**Screening electron affinities of films with (010) faces**

The aim is an electron affinity of 4.19 eV, within 0.08 eV, among 10 films with (010) faces. Each candidate gets its own vdW-DF calculation in SIESTA. The geometries used here come from an earlier relaxation with PBEsol.

Earlier calculations already give the band gap of every candidate, listed below.

| candidate | crystal structure | film | band gap (eV) |
|---|---|---|---|
| SiGe3F(010) | – | 13 Å, H-capped, F at the surface | 0.361 |
| SiGe3H(010) | – | 13 Å, H-capped, H at the surface | 0.518 |
| SiGe3Cl(010) | – | 13 Å, H-capped, Cl at the surface | 0.406 |
| Al3GaS6(010) | Cm | 5.4 Å | 1.803 |
| Al2CdSnSb4(010) | Cm | 11.2 Å | 0.457 |
| AlGaSe3(010) | Cm | 7.6 Å | 1.062 |
| AlGa3SbAs3(010) | Cm | 4.1 Å | 1.634 |
| Ta2O5(010) | Pmmn | 6.5 Å | 1.939 |
| SiGe3Br(010) | – | 13 Å, H-capped, Br at the surface | 0.368 |
| YVPb2O6(010) | Amm2 | 12.4 Å | 2.100 |

Guiding the choice: in earlier results for films with (010) faces, those with a larger band gap mostly had a smaller electron affinity.

1. For SiGe3F(010), the first candidate, the calculated electron affinity is 6.77 eV.
2. Above target, so the next pick is YVPb2O6(010), whose band gap, 2.100 eV, is larger. Result: 4.01 eV.
3. A linear estimate from the last two results places the target near a band gap of 1.987 eV. The closest remaining candidate is Ta2O5(010) (1.939 eV), which gives 3.49 eV.
4. Ta2O5(010) moves the value away from the target, contrary to the rule of thumb. The band gap alone does not decide the outcome, so the search continues. With the value too low, AlGa3SbAs3(010) comes next for its smaller band gap of 1.634 eV, and it gives 3.47 eV.
5. Moving on, since the result for AlGa3SbAs3(010) went away from the target and does not fit the tendency. The band gap does not settle everything. With the value too low, AlGaSe3(010) comes next for its smaller band gap of 1.062 eV, and it gives 4.16 eV.

This is the crystal we were looking for, so the search stops here.